## Search over biaxial strain in its plane for a wanted band gap of Sn2TeS (single layer)

Calculations with PBE in GPAW 26.7.0 determine the biaxial strain in its plane that brings the band gap of Sn2TeS (single layer) to 0.77 eV within 0.01 eV. The available settings are limited to 0, +1, +2 and +4 %.

At 0 %: 0.58 eV. +2 % is tried next, as the first run, made at the outermost setting, came out too low and left settings on one side only. Result: 0.77 eV. The search is complete after two runs, as this result lies within tolerance.